## Picking a crystal with a set band gap from crystals that contain indium

The question is which of 12 crystals that contain indium has a band gap of 2.257 eV, within 0.090 eV. The band gap is calculated with PBE in ABINIT, one candidate at a time. Earlier calculations give the volume per atom of every candidate, listed below.

```
candidate,volume per atom (Å³)
In2CO (P-6m2),15.98
Ga2InAsP2 (Imm2),23.63
SrAl2In2 (Imm2),26.00
AlIn2N3 (Cmc2_1),14.00
CaAl2In2 (Imm2),24.93
InP (zinc blende),26.53
LiInO2 (R-3m),11.31
GaInAs2 (R3m),26.73
GaIn3As2P2 (Cm),26.46
ScGaIn2O6 (R3),12.02
YGa4InN6 (Cm),13.32
GaInAsP (R3m),25.12
```

Going by earlier results for crystals that contain indium, those with a larger volume per atom mostly have a smaller band gap. This guides which one to try.

I began with CaAl2In2 and got a band gap of 0.000 eV. Since the result is below the target, I picked LiInO2, with a smaller volume per atom of 11.31 Å³, and got 2.231 eV. It falls within the tolerance, so the crystal has been found.